Using r2SCAN in GPAW 26.7.0, we compute the net spin moment per atom of 12 crystals that contain iridium one by one until a candidate reaches 1.37 μB within 0.05 μB. We list the volume per atom of all candidates, taken from earlier calculations, in the table below.

```
candidate   structure  volume per atom (Å³)
HfFeIr6         Fm-3m                14.698
CeIr3B          Pm-3m                15.314
K2IrF6          P-3m1                14.476
Co6NiIr         P-6m2                11.307
Ga4CoIr3        Im-3m                13.532
AuIr        CsCl type                16.108
Co7Ir3           P3m1                12.165
CoCuAgIr         P3m1                13.744
TaIr2MoSi2     Pmn2_1                14.494
MnGa4Ir3        Im-3m                13.946
NbCo2Ir       Heusler                13.696
CoCuRhIr         P3m1                13.006
```

The choice of candidates follows a trend seen in earlier results for crystals that contain iridium. In these, a larger volume per atom usually comes with a smaller net spin moment per atom. NbCo2Ir comes first, with a calculated net spin moment per atom of 1.10 μB. This is too low, so we turn to a crystal with a smaller volume per atom: CoCuRhIr, with a volume per atom of 13.006 Å³, gives 0.82 μB. Contrary to the rule of thumb, CoCuRhIr takes the value further from the target. The volume per atom evidently does not decide the outcome alone, and the search goes on. To bring the value up, we move to Co6NiIr, which has a smaller volume per atom (11.307 Å³). Its result is 1.54 μB. A straight line through the last two results puts the target at a volume per atom of about 11.708 Å³. Of the remaining candidates, Co7Ir3 comes closest (12.165 Å³) and gives 1.39 μB. This crystal fulfils the criterion, which concludes the search.